This section describes a search among 14 crystals of space group R3m for a Young's modulus of 54.42 GPa, within a tolerance of 10.00 GPa. Each candidate was calculated in turn with PET-MAD-S 1.6+D3(BJ) as implemented in UPET.

For each candidate, the mean nearest-neighbour distance is already known from earlier calculations, as listed below.

| candidate | mean nearest-neighbour distance (Å) |
|---|---|
| In8As5P3 | 2.583 |
| Hg2TeSe | 2.709 |
| CdHg4Te5 | 2.825 |
| Al2Ga5As5P2 | 2.403 |
| GaInAs2 | 2.490 |
| Si6SnC7 | 1.890 |
| Cd4HgTe3Se2 | 2.722 |
| Al4TeSe2S | 2.467 |
| Si4SnC5 | 1.897 |
| Y2ScInN4 | 2.342 |
| In7Sb4P3 | 2.649 |
| Zn2CdHgS4 | 2.391 |
| AlIn4As5 | 2.568 |
| Ga5SbAs2P2 | 2.408 |

Among crystals of space group R3m, a larger mean nearest-neighbour distance mostly goes with a lower Young's modulus, according to earlier results. This guides which candidate to try next.

1. A first calculation for Si4SnC5 gives 358.98 GPa.
2. This is too high, so the next candidate should have a larger mean nearest-neighbour distance. We chose In8As5P3, with a mean nearest-neighbour distance of 2.583 Å, which gives 67.83 GPa.
3. From the last two results, a straight line suggests a mean nearest-neighbour distance of about 2.615 Å. The nearest candidate still available is In7Sb4P3, with 2.649 Å, and its result is 59.67 GPa.

This crystal is the one we were looking for, and the search ends here.